Target: density of states near the Fermi level of 0.35 states/eV per atom (tolerance 0.02 states/eV per atom). Candidates: 13 crystals of space group P4/mmm that contain oxygen. Method: PBE, GPAW, one candidate per run. Table: volume per atom per candidate, from earlier calculations.

```
candidate,volume per atom (Å³)
MoSeO2,18.228
KLaRu2O6,12.356
NaLaRu2O6,12.129
SrCaCu2O4,12.890
TiTaSn2O6,12.970
Sr2HfNbO6,13.861
CdPbO2,15.929
SrZrTi2O6,11.818
TaPb2BiO6,15.663
BaSrNb2O6,13.659
RbLaRu2O6,12.564
CaFeCO2,11.371
CaCoO2,11.791
```

Trend used for selection, valid for crystals of space group P4/mmm that contain oxygen: a larger volume per atom usually goes with a lower density of states near the Fermi level, according to earlier results.

Candidate 1: MoSeO2, result 0.18 states/eV per atom. This is too low, so a crystal with a smaller volume per atom is next: CdPbO2, with 15.929 Å³. It gives 0.09 states/eV per atom. The result for CdPbO2 moved away from the target, contrary to the rule of thumb. Volume per atom is therefore not the only factor. Since the value is below the target, Sr2HfNbO6 is chosen for its smaller volume per atom (13.861 Å³). Result: 0.24 states/eV per atom. Fitting a straight line to the last two points gives a volume per atom of about 12.344 Å³. KLaRu2O6, at 12.356 Å³, is the nearest match left. It yields 0.70 states/eV per atom. A straight line through the last two results puts the target at a volume per atom of about 13.501 Å³. Of the candidates left, BaSrNb2O6 comes nearest, at 13.659 Å³, and it gives 0.27 states/eV per atom. Linear estimate from the last two results: volume per atom ≈ 13.417 Å³. Nearest remaining candidate: TiTaSn2O6 (12.970 Å³), result 0.34 states/eV per atom. This crystal fits the search, which ends after six runs.